## Screening of crystals of two elements by minimum direct gap

This entry records a search among 11 crystals of two elements for one with a minimum direct gap of 1.672 eV, to within 0.100 eV. Candidates are calculated one after another using B3PW91 in PySCF 2.15.1. The geometries were not relaxed in these calculations but taken from an earlier relaxation with PBE. The mean atomic mass is already known for every candidate and is listed below.

\begin{tabular}{lrr}
\hline
candidate & structure & mean atomic mass (u) \\
\hline
SiGe & Pmna & 50.36 \\
CaC2 & I4/mmm & 21.37 \\
TlBr & CsCl type & 142.14 \\
InAs & wurtzite & 94.87 \\
TlCl & CsCl type & 119.91 \\
GaN & wurtzite & 41.87 \\
GeSn & wurtzite & 95.67 \\
GeTe & rock salt & 100.11 \\
BN & wurtzite & 12.41 \\
SiGe3 & P3m1 & 61.49 \\
ZnS & wurtzite & 48.72 \\
\hline
\end{tabular}

In earlier work on crystals of two elements, crystals with a higher mean atomic mass have mostly shown a smaller minimum direct gap. The next candidate is chosen with this in mind.

1. The first calculation, for ZnS, yielded 3.389 eV.
2. The value lies above the target. The next calculation was for SiGe3, which has a higher mean atomic mass (61.49 u), and the result was 1.223 eV.
3. Drawing a straight line through the previous two results pointed to a mean atomic mass of about 58.84 u. Among those left, SiGe (50.36 u) was closest. Its result was 1.631 eV.

The result matches the target of 1.672 eV, so this is the crystal that was looked for. The search took three runs.